This entry seeks the pressure at which Ge (diamond) has a volume per atom of 21.36 Å³. A deviation of 0.08 Å³ is accepted. The runs use MS2 in GPAW. The permitted settings are 0, 1.5, 3, 4.5 and 6 GPa. Runs at other settings are not possible.

The search starts at 1.5 GPa. The value there is 22.40 Å³. The result up to now is too high. The relevant fact is that pressure lowers the volume per atom. This points toward 4.5 GPa. At 4.5 GPa the value is 21.64 Å³. A straight line through the last two runs reaches the target at about 5.6 GPa. The nearest available setting is 6 GPa. It gives 21.31 Å³. This is close enough to the target. No further runs are needed.

The table below lists all runs in the order in which they were made.

| pressure (GPa) | volume per atom (Å³) |
|---|---|
| 1.5 | 22.40 |
| 4.5 | 21.64 |
| 6 | 21.31 |